The question here is at which biaxial strain in the (0001) plane the density of states near the Fermi level of NbWTeSe3 (P3m1) reaches 0.596 states/eV per atom, within 0.006 states/eV per atom. We answer it with PBE+D3(BJ) calculations in VASP. Only the settings 0, +0.75, +1.5 and +2.25 % were available for the runs.

The first run, at 0 %, gives 0.684 states/eV per atom.

The starting setting was at one end of the range, and the value it produced is too high. This leaves only settings on one side to try. We therefore continue with +1.5 %, which yields 0.599 states/eV per atom.

Since this matches the target of 0.596 states/eV per atom within the tolerance, no further runs are needed.